The task is to find the pressure that brings the Fermi velocity of TiRu (CsCl type) to 7.672 ×10⁵ m/s within 0.010 ×10⁵ m/s. I use PBE in CP2K for each run. Before these calculations, I relaxed the crystal structures with PBEsol. Runs are only possible at 0, 2.5, 5, 7.5 and 10 GPa.

At 0 GPa I obtain 7.402 ×10⁵ m/s. Starting from the extreme setting gave a value that is too low, so I move inward to 2.5 GPa. The result is 7.484 ×10⁵ m/s. I draw a straight line through the last two results. It meets the target near 8.2 GPa, so I run at 7.5 GPa, the closest setting, and get 7.635 ×10⁵ m/s. The direction was right, the step too small, so I try 10 GPa further on, which gives 7.707 ×10⁵ m/s. Between the neighbouring settings 7.5 GPa and 10 GPa the result passes the target of 7.672 ×10⁵ m/s, but neither comes close enough. The nearest is 10 GPa at 7.707 ×10⁵ m/s. Interpolating linearly, I estimate the target would be reached at about 8.8 GPa.

I collect all of these runs in the following table, in the order in which I made them.

```
pressure (GPa)  mean Fermi velocity (×10⁵ m/s)
0                                        7.402
2.5                                      7.484
7.5                                      7.635
10                                       7.707
```